We search for the pressure that brings the band gap of KBe2BO3F2 (R32) to 10.1 eV within 0.1 eV, using HSE06@PBE in GPAW. Before these calculations, we relax the crystal structures with PBEsol. Runs are available at 0, 5, 10, 15 and 20 GPa and at no other setting.

At 15 GPa, the first calculation yields 10.4 eV. The result is too high. One point does not fix the direction, so we test 5 GPa, which yields 9.3 eV.

A straight line through the last two runs reaches the target at about 12.3 GPa. The nearest available setting, 10 GPa, gives 10.2 eV. This falls inside the tolerance, and no further run is needed.